Finding the biaxial strain in the (100) plane that gives As2O5 (Fdd2) a chosen strain normal to the plane

At which biaxial strain in the (100) plane does the strain normal to the plane of As2O5 (Fdd2) come to 2.027 %, within 0.200 %? The following runs with PBEsol in VASP 6.6.1 settle this. Only the settings -2.4, -1.2, +1.2 and +2.4 % can be used for runs.

A first run at +1.2 % yields -0.900 %.

The next run uses -2.4 %. It was chosen because the value so far is too low and because a crystal that is stretched in a plane usually gets thinner across it. The result is 1.972 %.

Since this is close enough to 2.027 %, within the tolerance, no further runs are needed. The search took two runs in total.